Target minimum optical phonon frequency for NaYS2 (R-3m): search over pressure

The question for NaYS2 (R-3m) is which pressure gives a minimum optical phonon frequency of 132.27 cm⁻¹ within 0.80 cm⁻¹. Runs with PBEsol in Quantum ESPRESSO 7.5 settle it. Calculations can be done at 0, 0.5, 1 and 2 GPa only, which sets the resolution of the answer.

We start at 1 GPa and obtain 136.20 cm⁻¹. This is too high, and one run does not show which way to go. A second run at 2 GPa gives 143.38 cm⁻¹.

Drawing a straight line through the last two points gives about 0.45 GPa. The nearest setting we can use, 0.5 GPa, yields 132.29 cm⁻¹. This is within the tolerance, so the search stops here.